Determination of the isotropic strain at which Sc (hcp) attains a target volume per atom

It was to be determined at which isotropic strain the volume per atom of Sc (hcp) comes to 24.66 Å³ within 0.10 Å³. Calculations were performed with the unnamed code at the PBE level. No runs can be carried out except at -2.5, 0, +0.5 and +2 %.

The starting point was +0.5 %, for which 25.09 Å³ was found. So far the result is too high. It is known that a stretched lattice has more volume per atom. Accordingly, -2.5 % is chosen as the next setting, and 22.91 Å³ is obtained.

A linear estimate from the two most recent runs gives about -0.09 %. Since 0 % is the nearest available setting, it was used. The result was 24.72 Å³. The tolerance is met, and the search is concluded with three runs in total.